### Adjusting pressure to reach a specified density of states near the Fermi level in SiGe2C (P3m1)

At which pressure does the density of states near the Fermi level of SiGe2C (P3m1) reach 0.51 states/eV per atom, within 0.01 states/eV per atom? Calculations with GFN1-xTB in tblite 0.8.0 are used to find it. The choice of setting is restricted to 0, 4, 8, 12 and 16 GPa.

The search begins at 16 GPa, which gives 0.45 states/eV per atom. Too low at the extreme setting, so the next run moves inward. At 8 GPa the result is 0.48 states/eV per atom. A linear estimate from the last two runs puts the target near 0.0 GPa. The next run is at 0 GPa, the closest setting available, and gives 0.53 states/eV per atom. The last two results, joined by a straight line, reach the target at about 3.2 GPa. At 4 GPa, the nearest available setting, the result is 0.50 states/eV per atom. This is within the tolerance, and the search ends after four runs.

The runs are summarized below in the order in which they were performed.

| pressure (GPa) | DOS within 0.2 eV of the Fermi level (states/eV per atom) |
|---|---|
| 16 | 0.45 |
| 8 | 0.48 |
| 0 | 0.53 |
| 4 | 0.50 |